Our aim is a density of 12.089 g/cm³ for FeCoNiPt (Pmmm), within 0.010 g/cm³. The setting to vary is the biaxial strain in the (001) plane, and each run is a PBE calculation in Quantum ESPRESSO 7.5. Runs can be done at -0.75, 0, +0.75 and +1.5 %, but not at any setting in between or beyond.

Our starting point is 0 %, which gives 12.277 g/cm³. The current result is too high. Given that stretching a crystal usually lowers its density, the setting +0.75 % is the sensible next step, and it yields 12.181 g/cm³. A straight line through the last two runs reaches the target at about +1.47 %. The nearest available setting is +1.5 %, which gives 12.093 g/cm³. That falls close enough to 12.089 g/cm³, and the search is done.